### Searching crystals of space group R-3m for a given minimum direct gap

Target: a minimum direct gap of 6.522 eV, give or take 0.200 eV. Candidates: 11 crystals of space group R-3m. Method: PBE+D4 in CP2K 2026.2, one crystal per run.

The mean atomic mass of every candidate is already known:

```
candidate	mean atomic mass (u)
Li4SeS	23.13
KBiS2	78.05
CsNaF2	48.47
LiAlO2	16.48
Sr2NCl	56.17
CaCdF4	38.08
RbNaF2	36.61
Sr2BrN	67.29
BaMgSe2	79.89
KBiO2	70.02
KNaF2	25.02
```

For crystals of space group R-3m, earlier results point one way: a higher mean atomic mass mostly comes with a smaller minimum direct gap. The choice of candidate follows this. The first crystal calculated is Li4SeS. Result: 3.616 eV. Below target. Next is LiAlO2, with a lower mean atomic mass of 16.48 u. Result: 6.535 eV. That settles it. This crystal is the one looked for.